Candidates: 9 crystals that contain caesium. Target: an elastic constant C12 of 4.27 GPa, within 1.00 GPa. Method PBEsol, code SIESTA 5.4.2, one candidate per run. Earlier calculations give the formation energy of each candidate:

| candidate | formation energy (eV/atom) |
|---|---|
| CsKBr2 (P-3m1) | −2.04 |
| Cs3RbIBrCl2 (P4/mmm) | −2.09 |
| CsCrS2 (R-3m) | −1.11 |
| Cs3As2Cl9 (P-3m1) | −1.66 |
| Cs2NaYCl6 (Fm-3m) | −2.40 |
| CsLi2Sb (Heusler) | −0.45 |
| Cs2TaNbO6 (Fm-3m) | −2.59 |
| CsCdF3 (cubic perovskite) | −2.70 |
| CsSrH3 (cubic perovskite) | −0.55 |

Earlier results for crystals that contain caesium show that those with a higher formation energy mostly have a lower elastic constant C12. This guides the choice.

For CsSrH3, the first candidate, the elastic constant C12 comes out as 7.83 GPa. The value is above the target, so CsLi2Sb comes next. Its formation energy, −0.45 eV/atom, is higher, and its result is 4.35 GPa. It matches the target of 4.27 GPa. Search complete after two runs.